Among 10 crystals of space group P6_3/mmc, one is sought whose minimum direct gap is 3.4 eV within 0.1 eV. Calculations with LDA in SIESTA are run on one candidate after another. Here is the volume per atom of each candidate, from earlier calculations.

```
candidate  volume per atom (Å³)
NaS                        20.5
RbLiO                      14.5
LiTaO2                      9.1
PbTe                       40.9
AgBiO2                     17.9
KZnP                       22.6
WS2                        17.0
NaTaO2                     10.4
KTaO2                      12.0
MgO                        10.9
```

For crystals of space group P6_3/mmc, the volume per atom and the minimum direct gap have mostly moved in opposite directions in earlier results. So we pick candidates with that in mind. First up is PbTe, with a minimum direct gap of 1.0 eV. That is below the target. A crystal with a smaller volume per atom should help, so MgO (10.9 Å³) is next, giving 3.4 eV. That fits the target of 3.4 eV. The crystal is found after two runs.